# Adjusting share of P replaced by Sb to reach a chosen density in AlBPN (P3m1)

Question: at which share of P replaced by Sb does the density of AlBPN (P3m1) reach 3.42 g/cm³, within 0.20 g/cm³? Calculations with PBEsol in GPAW are used to find out. Calculations are limited to 0, 33.3, 66.7 and 100 %.

At 0 % the result is 3.00 g/cm³. With the first run at the end of the range and the result too low, the search can only go one way. 66.7 % comes next and gives 4.48 g/cm³. Straight-line estimate: 19 %. The run at 33.3 %, nearest to it, yields 3.81 g/cm³. Neither 0 % nor 33.3 % comes within the tolerance, though 3.42 g/cm³ lies between their results and no setting lies between them. Nearest: 33.3 %, with 3.81 g/cm³. Drawing a straight line between the results gives about 17 %.